Search over share of Si replaced by Ge for a set volume per atom in Si3N4 (P6_3/m)

revPBE+D3(BJ) calculations in CP2K 2026.2 are used to find the share of Si replaced by Ge that gives Si3N4 (P6_3/m) a volume per atom of 12.47 Å³. A result within 0.10 Å³ counts as a match. The settings that can be computed are 0, 33.3, 50, 83.3 and 100 %.

At 0 %, the first result is 10.29 Å³. An extreme setting was tried first. The value it gave was too low. Only one direction is left open. With 33.3 %, the value is 10.98 Å³. The last change moved the value the right way. Going further, to 83.3 %, gives 12.08 Å³. The last step went the right way but not far enough. The next run is at 100 %, further on. It gives 12.48 Å³. That meets the target. The answer is 100 %, with 12.48 Å³. The setting for exactly 12.47 Å³ is about 99.6 %, by interpolation between runs.